Among 12 crystals that contain aluminium, I looked for one with a volume per atom of 22.79 Å³ (within 0.50 Å³), calculating candidates one by one with PET-MAD-S 1.6+D3(BJ) in UPET 0.3.1.

The candidates and their known mean atomic masses are as follows.

| candidate | mean atomic mass (u) |
|---|---|
| Al3GaIn2N6 (P31m) | 38.70 |
| AlIn2N3 (Imm2) | 49.77 |
| AlInAsP (Pmm2) | 61.92 |
| Al6Sb3AsP2 (Cm) | 55.34 |
| Sc2Al3GaN6 (Cm) | 27.05 |
| AlInAg2W4O16 (P2) | 56.20 |
| AlGa2As3 (Imm2) | 65.20 |
| AlBPN (P3m1) | 20.69 |
| AlInS3 (R32) | 47.60 |
| Al3GaAsP3 (Cm) | 39.81 |
| Al4Sb3P (P-43m) | 63.02 |
| Al4GaAs5 (Imm2) | 55.23 |

As a guide, earlier results for crystals that contain aluminium suggest that a higher mean atomic mass usually goes with a larger volume per atom, and candidates are chosen on that basis.

1. The calculation for AlInAg2W4O16, the first candidate, gives 11.94 Å³.
2. That is too low, so the next candidate should have a higher mean atomic mass: AlGa2As3, at 65.20 u. It gave 22.50 Å³.

That matches the target of 22.79 Å³, so this crystal is the one looked for.